**Among crystals that contain vanadium, a crystal with the wanted density of states near the Fermi level**

This search covers 11 crystals that contain vanadium and looks for a density of states near the Fermi level of 0.384 states/eV per atom within 0.030 states/eV per atom, using PBEsol as implemented in VASP 6.6.1 for one candidate after another. The table below lists the mean nearest-neighbour distance of each candidate, taken from earlier calculations.

```
candidate   structure  mean nearest-neighbour distance (Å)
VPdGe          P4/nmm                               2.5644
VMoC2            R-3m                               2.0975
HfTi2VN4         Pmm2                               2.1072
Hf2V2N3           R3m                               2.0996
TiV              Pmmn                               2.5716
Li2VAgO4        P-6m2                               1.9065
VCo3       Cu3Au type                               2.4489
NbV2N3            P-6                               1.9494
Zr2HfVN4         C2/m                               2.1886
HfVO4           I-4m2                               1.9472
Ti3VWC5           R3m                               2.1250
```

Earlier results for crystals that contain vanadium show that those with a larger mean nearest-neighbour distance mostly have a higher density of states near the Fermi level. We use this to guide the choice among the candidates. The first candidate is Ti3VWC5. Its density of states near the Fermi level comes out as 0.317 states/eV per atom. That is too low, so next we take a crystal with a larger mean nearest-neighbour distance: Zr2HfVN4, whose mean nearest-neighbour distance is 2.1886 Å. It gives 0.365 states/eV per atom. The result lies within the tolerance, so this crystal is the one we wanted.